**Finding a target volume per atom among crystals of space group P3m1**

The task is to find, among 12 crystals of space group P3m1, a crystal with a volume per atom of 14.9 Å³, give or take 0.3 Å³. Calculations with optB88-vdW, carried out in SIESTA, are made for one candidate after another.

For each candidate, the mean atomic mass is known in advance, as shown in the following table.

```
candidate  mean atomic mass (u)
ZrHfSeS3                   74.1
Si3SnC4                    31.4
W2Se3S                    106.1
Cd3HgSeS3                  89.1
Zn3SeS2                    56.5
Al3InAsN3                  39.1
NaNiCuS2                   41.9
ZnGe2SnO5                  45.5
GeSn4C3                    72.9
TiNbMo2S8                  49.1
CuAuSn2                   124.5
ZnBeSe2                    58.1
```

The choice of candidates is guided by what earlier results show for crystals of space group P3m1, namely that those with a higher mean atomic mass mostly have a larger volume per atom.

1. Our first calculation is for W2Se3S, and it returns a volume per atom of 20.7 Å³.
2. Being above the target, the result points toward a lower mean atomic mass, so we calculate GeSn4C3 (72.9 u) and find 20.0 Å³.
3. Because the last value is too high, the next candidate should have a lower mean atomic mass. Al3InAsN3, at 39.1 u, is chosen and yields 14.9 Å³.

Because this result meets the target of 14.9 Å³ within the tolerance, this crystal is the one the search was after.